## Finding a target volume per atom among crystals that contain europium

Among 12 crystals that contain europium, the search looks for one with a volume per atom of 9.7 Å³ (within 0.7 Å³). Each candidate is calculated separately with r2SCAN in the unnamed plane-wave code.

Below, the candidates are listed with their mean atomic mass, which did not need to be calculated for the search.

```
candidate            mean atomic mass (u)
Eu2TeS (P4/mmm)                    115.90
KEuAg5Pd5 (Cmm2)                   105.21
Eu3In2O5F2 (I4/mmm)                 66.96
La3Eu3Ga2O10 (Fmm2)                 65.11
KEuCu5Pd5 (Cmm2)                    86.74
EuRu4P12 (Im-3)                     54.58
EuSn3 (Cu3Au type)                 127.02
EuAlGe (P-6m2)                      83.86
EuPb3 (P4/mmm)                     193.39
EuTiO3 (I4/mcm)                     49.56
EuB6 (Pm-3m)                        30.97
Eu2MnCrSb4 (Imm2)                  112.24
```

Earlier results for crystals that contain europium show that those with a higher mean atomic mass mostly have a larger volume per atom. This guides the choice of candidates.

The first candidate is KEuCu5Pd5, and its volume per atom comes out as 16.9 Å³. To bring the result down, the search picks a crystal with a lower mean atomic mass: EuTiO3 (49.56 u). It gives 11.8 Å³. A linear estimate from the last two results places the target near a mean atomic mass of 34.25 u. The closest remaining candidate is EuB6, at 30.97 u. It gives 10.2 Å³. With this result the search is complete. It took three runs in total.